**Searching crystals of three elements for a chosen volume per atom**

We search among 15 crystals of three elements for one with a volume per atom of 15.0 Å³ within 1.0 Å³, computing one candidate after the other with PBE in VASP 6.6.1.

The candidates and their known mean atomic masses:

| candidate | mean atomic mass (u) |
|---|---|
| Mn24AlCo4 (I-43m) | 54.5 |
| TiIrSi2 (P4/mmm) | 74.1 |
| Cd2BiCl (P-6m2) | 117.3 |
| Cu5SeS4 (R3m) | 52.5 |
| Nd2NiAs2 (P6_3/mmc) | 99.4 |
| Rb2SnBr6 (Fm-3m) | 85.5 |
| Zn2SnO3 (Cm) | 49.6 |
| Ti6GaSn (P-6m2) | 59.5 |
| MgZn5P4 (P-42m) | 47.5 |
| Ta2Mn2O7 (Fd-3m) | 53.1 |
| Cd7Se5S2 (Immm) | 89.0 |
| Ho4Ga12Co (Im-3m) | 91.5 |
| Fe2PI (R-3m) | 67.4 |
| ScTaFe4 (P-3m1) | 74.9 |
| TaSbSe5 (Pm) | 99.7 |

Earlier results on crystals of three elements guide the search. In that group, crystals whose mean atomic mass is higher mostly have a larger volume per atom. First we compute Nd2NiAs2 and find a volume per atom of 22.8 Å³. The result exceeds the target. Next comes Rb2SnBr6, whose mean atomic mass is lower at 85.5 u, and it yields 37.0 Å³. The result for Rb2SnBr6 moves away from the target, against the rule of thumb, so the mean atomic mass is not all that counts. The search continues. Since the value is too high, we choose Zn2SnO3, with a lower mean atomic mass of 49.6 u, and obtain 14.6 Å³. With this the target 15.0 Å³ is reached, and this crystal is our answer. The search uses three runs.